# Which thickness of a film with (100) faces brings NiAs2 (Pnnm) to the desired mean nearest-neighbour distance

For NiAs2 (Pnnm), the aim was to find the thickness of a film with (100) faces at which the mean nearest-neighbour distance reaches 2.2746 Å, to within 0.0030 Å. The calculations were made with LDA in GPAW 26.7.0. The calculations can only be carried out at 4.7, 7, 9.3 and 11.7 Å, so the answer is limited to these settings.

The calculation at 7 Å, the first of the series, gave 2.2542 Å. This value is too low. As one run does not show which way to go, I tried 9.3 Å next, which gave 2.2613 Å.

This was a step in the right direction but not a sufficient one, so I went on to 11.7 Å. It gave 2.2729 Å. As this is within the tolerance, no further runs were needed. The search took three runs in total.